The question considered here is at which biaxial strain in the (001) plane the density of TiGe2O6 (C2) reaches 3.687 g/cm³, to within 0.006 g/cm³. It is answered by calculations with WC in SIESTA. Only the settings 0, +0.75, +1.5 and +2.25 % are accessible to calculation.

The initial run is made at +1.5 %. It gives 3.601 g/cm³. The next run uses 0 % and gives 3.685 g/cm³. This setting was chosen because the value so far was too low, and stretching a crystal usually lowers its density. The result is thus close enough to the target, and the search is complete after two runs.